At which strain along [11-20] under uniaxial stress does Ir3Ru4 (P3m1) reach a uniaxial stress of 7.9 GPa, within 0.8 GPa? This is answered with PBEsol calculations in VASP. Only the settings -1.5, -0.75, +0.75 and +1.5 % are available for calculation.

A first calculation at +0.75 % gives 4.0 GPa. The search has so far given a value that is too low. We used the fact that more stretching needs more tensile stress to choose the next setting. That setting is +1.5 %. The result is 7.6 GPa. The target is met at +1.5 %, with 7.6 GPa. In total, two runs were made.